**Selecting from crystals of four elements by electron–phonon coupling constant**

Which of 11 crystals of four elements has an electron–phonon coupling constant of 0.26, within 0.01? The electron–phonon coupling constant is calculated with PBEsol in the unnamed code, one candidate at a time.

From earlier calculations, each candidate has a known Drude plasma energy:

```
candidate          Drude plasma energy (eV)
TaNbMoP3 (P3m1)                        3.49
HfTaNbC3 (Imm2)                        6.30
ZrHfCN (P4/mmm)                        6.25
InAgAuSn (P3m1)                        7.04
TiWSi2Ge2 (F222)                       3.62
Ta2MoCN2 (Amm2)                        3.59
AlCuIrRu (P3m1)                        4.82
Hf2TaC2N (P-3m1)                       5.86
VWSi2Ge2 (P4/mmm)                      3.29
CoCuRhMo (I-4m2)                       4.58
HfNiRuSi2 (I-4m2)                      4.66
```

For crystals of four elements, a higher Drude plasma energy has mostly gone with a larger electron–phonon coupling constant in earlier results. The choice is guided by that.

For TiWSi2Ge2, the first candidate, the electron–phonon coupling constant is 0.46. That is too high, so a crystal with a lower Drude plasma energy is next: VWSi2Ge2, whose Drude plasma energy is 3.29 eV. It gives 0.17. Drawing a straight line through the last two points suggests a Drude plasma energy of roughly 3.39 eV, so TaNbMoP3 (3.49 eV) is next. It gives 0.27. The search ends here, after three runs: this crystal meets the target, 0.26.